A formation energy of -0.277 eV/atom, within 0.050 eV/atom, is wanted from one of 11 crystals that contain aluminium. Calculations with PBEsol in the unnamed plane-wave code test the candidates one after another.

The volume per atom of every candidate is known from earlier calculations. The table lists them.

| candidate | structure | volume per atom (Å³) |
|---|---|---|
| AlGaIn2Sb4 | R3m | 31.69 |
| V3Al3N8 | Pm | 11.73 |
| Al5GaN6 | P3m1 | 10.62 |
| Al6Sb5P | Pmm2 | 27.51 |
| La2AlInO6 | R-3 | 12.33 |
| LiAl2Pd | Heusler | 13.82 |
| Al3In2As4P | Imm2 | 24.24 |
| Ti2Al2Cu2PdPt | P-4m2 | 14.07 |
| AlIr7 | I4/mmm | 14.01 |
| Al3Rh2Ru | P4/mmm | 13.13 |
| Al2GaInN4 | Pmm2 | 11.80 |

Earlier results on crystals that contain aluminium show volume per atom and formation energy rising together in most cases. So a larger volume per atom points to a higher formation energy. Starting with La2AlInO6, we obtain -2.940 eV/atom. The result falls short of the target, so a larger volume per atom is needed. AlGaIn2Sb4 has 31.69 Å³ and gives -0.075 eV/atom. That is too high. So we take a crystal with a smaller volume per atom: Al6Sb5P, at 27.51 Å³. It gives -0.170 eV/atom. A linear estimate from the last two points gives a volume per atom of about 22.80 Å³. Of those left, Al3In2As4P comes nearest, with 24.24 Å³. It gives -0.348 eV/atom. No crystal was found. Judging by the results and the search rule, the wanted volume per atom lies between 24.24 Å³ and 27.51 Å³. Every untried candidate falls outside this window. The nearest value came from Al3In2As4P, with -0.348 eV/atom.